Problem: find the pressure for which the calculated minimum direct gap of AlIn2Sb2As (Imm2) lies within 0.020 eV of 0.481 eV. Method: r2SCAN, in GPAW. Only the following settings are available for runs: 0, 1.5, 3 and 4.5 GPa.

A first calculation at 1.5 GPa yields 0.617 eV. Too high, but a single point says nothing about the slope. We therefore run at 0 GPa, which gives 0.473 eV. We can stop here: at 0 GPa the value is 0.473 eV, close enough to the target of 0.481 eV. For the exact value of 0.481 eV, interpolation between the runs gives a setting of about 0.08 GPa.